I looked for the biaxial strain in the (0001) plane at which TiSnS4 (P-3m1) has a maximum zone-centre phonon frequency without LO shift of 389 cm⁻¹, allowing 2 cm⁻¹ either way, using PBE+D3(BJ) in VASP. Please keep in mind that the runs are restricted to -2.4, -1.2, 0, +1.2 and +2.4 %.

The calculation at 0 %, the first of the series, gave 373 cm⁻¹.

This value is too low. As one run does not show which way to go, I tried -2.4 % next, which gave 390 cm⁻¹.

With this result the target is met within the tolerance, after two runs.

If one interpolates between the runs, a value of exactly 389 cm⁻¹ corresponds to about -2.26 %.